This memo records a search for the biaxial strain in the (001) plane at which GaInN2 (Pmn2_1) reaches an in-plane stress of -3.51 GPa, give or take 0.60 GPa. All runs use PET-OMat-S in UPET. The settings open to me are -2, -1, +1 and +2 %. Nothing in between can be run.

My first setting was +1 %, which gives 2.92 GPa. The value so far is too high. Since more stretching needs more tensile stress, I moved to -1 %, which gave -3.21 GPa. This value is acceptable, and I stopped the search.